Which of the crystals of two elements meets a target volume per atom?

This study searches 10 crystals of two elements for a volume per atom of 31.50 Å³ within 0.90 Å³. Each candidate is evaluated in turn with AM05 as implemented in VASP 6.6.1. Each candidate is listed below together with its mean atomic mass, which is known beforehand.

| candidate | structure | mean atomic mass (u) |
|---|---|---|
| BAs | CsCl type | 42.87 |
| RhO2 | fluorite | 44.97 |
| SrBi3 | Cu3Au type | 178.64 |
| SrMg2 | P6_3/mmc | 45.41 |
| TiO | WC type | 31.93 |
| HgSe | zinc blende | 139.78 |
| KI | rock salt | 83.00 |
| CuPt | P4/nmm | 129.31 |
| CoO | WC type | 37.47 |
| ZrS | rock salt | 61.64 |

Previous results for crystals of two elements reveal a positive correlation: those with a higher mean atomic mass mostly exhibit a larger volume per atom. This informs the order of evaluation.

The initial calculation, for HgSe, returns a volume per atom of 29.33 Å³.

The result is below the target, so SrBi3, with a higher mean atomic mass of 178.64 u, is calculated next and gives 31.18 Å³.

The target is reproduced within the tolerance, and this crystal is accordingly selected.